The aim was to find the share of Sb replaced by As at which the volume per atom of GaIn4Sb5 (Imm2) reached 31.04 Å³, within 0.30 Å³. This was answered with MACE-MPA-0+D3(BJ) calculations in MACE. The set of settings was fixed in advance at 0, 40, 60, 80 and 100 %, so runs could be made at these values only.

The search began at 80 %, which gave 28.63 Å³. The value was too low. With only one run, the direction was unknown, so a second run followed at 60 %, giving 29.74 Å³. A linear estimate from the last two runs put the target at about 37 %. The run was made at 40 %, the nearest available, and gave 30.97 Å³. With this the target was reached within the tolerance. The search took three runs in total.